We searched for the pressure that brought the mean nearest-neighbour distance of Y2O3 (P-3m1) to 2.271 Å, to within 0.002 Å, using PBE calculations in CP2K. Only a fixed set of settings was available for the simulations: 0, 2.5, 5 and 10 GPa.

The first run, at 2.5 GPa, gave 2.275 Å.

The value so far was too high. Since pressure usually brings the atoms closer together, the next run used 10 GPa, which gave 2.247 Å.

The target lay between the results at 2.5 GPa and 10 GPa, so the next run was at 5 GPa, between them. It gave 2.265 Å.

The target of 2.271 Å lay between the results for 2.5 GPa and 5 GPa, two neighbouring settings, but neither came within the tolerance. The closer of the two was 2.5 GPa, at 2.275 Å. A straight line between the two results reached the target at about 3.5 GPa.